Identifying which of the crystals that contain zinc meets a set formation energy

Calculations with optB88-vdW in SIESTA were run on one candidate at a time to find which of 12 crystals that contain zinc had a formation energy of -0.59 eV/atom, within 0.07 eV/atom.

Earlier calculations had already given mean nearest-neighbour distance for every candidate. These values are listed below.

| candidate | structure | mean nearest-neighbour distance (Å) |
|---|---|---|
| ZnCl2 | CdI2 type | 2.5029 |
| MnZnO2 | Pmc2_1 | 2.0112 |
| SrZnO2 | P4/mmm | 2.1967 |
| ZnSe | zinc blende | 2.5022 |
| Zn2CdCuO4 | Pm | 2.0017 |
| TiZnO3 | R3c | 1.9043 |
| Zn2PbO4 | Cmmm | 2.0073 |
| ZnBeSe2 | P3m1 | 2.3123 |
| Zn2CdHgS4 | P3m1 | 2.4396 |
| ZnBeS2 | P3m1 | 2.1823 |
| ZnBeO2 | P3m1 | 1.7331 |
| Zn2Cd3HgSe6 | P3m1 | 2.5929 |

The choice was guided by earlier results for crystals that contain zinc: in most of them, a larger mean nearest-neighbour distance came with a higher formation energy.

1. The search began with MnZnO2, whose formation energy came out as -1.63 eV/atom.
2. Being too low, the value called for a crystal with a larger mean nearest-neighbour distance. ZnSe, at 2.5022 Å, was chosen and gave -0.68 eV/atom.
3. The last two results, joined by a straight line, suggested a mean nearest-neighbour distance of about 2.5487 Å. The next run was therefore for Zn2Cd3HgSe6, at 2.5929 Å, and gave -0.56 eV/atom.

This crystal was within the tolerance of the target, and the search ended after three runs.